**Screening of crystals of two elements for a given density**

We sought the crystal among 13 crystals of two elements whose density is 7.92 g/cm³, within 0.30 g/cm³. The density was calculated for one candidate at a time with MACE-MPA-0 in MACE. The following table lists the mean atomic mass, which is known for every candidate.

```
candidate,structure,mean atomic mass (u)
Ni2Cu3,Immm,62
TiCu,Pmma,56
Ni5Pt,P-3m1,81
Al5Cu,P2/m,33
PbO2,rutile,80
Pt3Si2,Cmcm,128
YSi,Cmcm,58
Zr3N4,Fd-3m,47
SrCd,CsCl type,100
WSb2,Fdd2,142
TiTa,CsCl type,114
NiSb2,Pnnm,101
MnSi,zinc blende,42
```

Among crystals of two elements, a higher mean atomic mass mostly goes with a higher density, according to earlier results. We use this to guide the search. The first calculation, for SrCd, gave 4.89 g/cm³. With the result below the target, we turned to Pt3Si2, whose mean atomic mass of 128 u is higher. It yielded 13.95 g/cm³. Drawing a straight line through the last two results gives a mean atomic mass of about 109 u for the target. We chose TiTa, at 114 u, and obtained 10.95 g/cm³. A straight line through the last two results puts the target at a mean atomic mass of about 100 u. Of the remaining candidates, NiSb2 comes nearest, at 101 u, and it gave 7.74 g/cm³. It is therefore the crystal that was looked for. The search required four runs.